The lattice parameter b of Hf2TiVO8 (Pmm2) was calculated with VASP at the PBEsol level for several values of the pressure, until a value of 3.8709 Å was reached within 0.0010 Å. The available settings are restricted to 0, 1.5, 3 and 4.5 GPa.

A value of 3.8651 Å resulted from the initial run at 3 GPa. The value obtained so far was too low. Since pressure usually shortens the lattice parameters, the search moved to 1.5 GPa, which gave 3.8714 Å. The target of 3.8709 Å is thus met within the tolerance, and the search was concluded after two runs.